Among 16 crystals that contain selenium, one with a band gap of 1.926 eV ± 0.100 eV is to be found. HSE06 calculations in PySCF 2.15.1 are made for one candidate at a time. The crystal structures had been relaxed with PBEsol before these calculations.

Already available for all candidates is the mean atomic mass, as listed below.

```
candidate     structure  mean atomic mass (u)
Zn3TeSeS           Imm2                 72.46
Cs2Se      antifluorite                114.93
TiPbSeO2           P4mm                 73.21
Hg2TeSe           P-4m2                151.94
CdPbSeS             R3m                107.66
BaTiSe3            P3m1                 84.42
GeSnSe4             I-4                 84.54
GeSe2             I-42d                 76.86
Pb4Se3S          P4/mmm                137.22
Zn4TeSe2S         P-42m                 72.39
HgPbSe2            P3m1                141.43
Zn2CdSe3           P3m1                 80.01
Cd3TeSeS           P3m1                 95.98
K2Se       antifluorite                 52.39
Cd3HgSe4             Cm                106.71
Pb2SeS             P3m1                131.36
```

Among crystals that contain selenium, a higher mean atomic mass has mostly been found together with a smaller band gap in earlier results. The choice of the next candidate was guided by this.

For TiPbSeO2, the first candidate, a band gap of 1.334 eV is calculated.

The value lies below the target, and a candidate with a lower mean atomic mass is taken: K2Se (52.39 u), which gives 2.987 eV.

Fitting a straight line to the last two results gives a mean atomic mass of about 65.75 u. So Zn4TeSe2S is next, at 72.39 u. Its result is 1.848 eV.

The target of 1.926 eV is met within the tolerance, so this crystal is the one that was looked for.